At which biaxial strain in the (001) plane does the maximum atomic spin moment of Sr2RuO4 (I4/mmm) reach 0.411 μB, within 0.030 μB? Calculations with PBE in VASP 6.6.1 answer this. Runs are possible only at -1.6, -0.8, 0, +0.8 and +1.6 %.

The first run is at +1.6 %. It gives 0.782 μB. The first run sat at an end of the range. Its value was too high. So only the settings on one side are left. We try +0.8 % next and get 0.418 μB. This meets the target 0.411 μB. No further runs are needed.